This entry tracks the search for the biaxial strain in the (10-10) plane that brings the density of ZrWN2 (P-6) to 10.80 g/cm³, within 0.01 g/cm³, using PBE calculations in VASP. Runs exist for -1.5, -1, -0.5 and 0 % and for no other settings.

We start at 0 %, which gives 10.60 g/cm³. The value so far is too low. Since stretching a crystal usually lowers its density, the next setting to try is -0.5 %, which gives 10.66 g/cm³. A straight line through the last two runs reaches the target at about -1.67 %. The nearest available setting is -1.5 %, which gives 10.80 g/cm³. That is within the tolerance, so the search stops here.